We sought the crystal among 12 crystals of space group I-4 whose band gap is 1.7 eV, within 0.1 eV. The band gap was calculated for one candidate at a time with PBE0 in VASP. The calculations used structures that had previously been relaxed with r2SCAN. The table below gives the known mean atomic mass for each candidate.

```json
[
  {"candidate": "InAsS4", "mean atomic mass (u)": 53},
  {"candidate": "Cd2SiGeAs4", "mean atomic mass (u)": 78},
  {"candidate": "Hg2GeSe4", "mean atomic mass (u)": 113},
  {"candidate": "MgCdGe2As4", "mean atomic mass (u)": 73},
  {"candidate": "AlAsS4", "mean atomic mass (u)": 38},
  {"candidate": "NaIn2AgSe4", "mean atomic mass (u)": 85},
  {"candidate": "GaAsS4", "mean atomic mass (u)": 45},
  {"candidate": "Zr2HfTiO8", "mean atomic mass (u)": 45},
  {"candidate": "TiHg2Se4", "mean atomic mass (u)": 109},
  {"candidate": "Cu2ZnSnSe4", "mean atomic mass (u)": 78},
  {"candidate": "Sc2CdTe4", "mean atomic mass (u)": 102},
  {"candidate": "Sc2CdS4", "mean atomic mass (u)": 47}
]
```

Among crystals of space group I-4, a higher mean atomic mass mostly goes with a smaller band gap, according to earlier results. We use this to guide the search.

For the first candidate, Cd2SiGeAs4, the band gap came out as 1.5 eV. With the result below the target, we turned to MgCdGe2As4, whose mean atomic mass of 73 u is lower. It yielded 1.7 eV. It is therefore the crystal that was looked for. The search required two runs.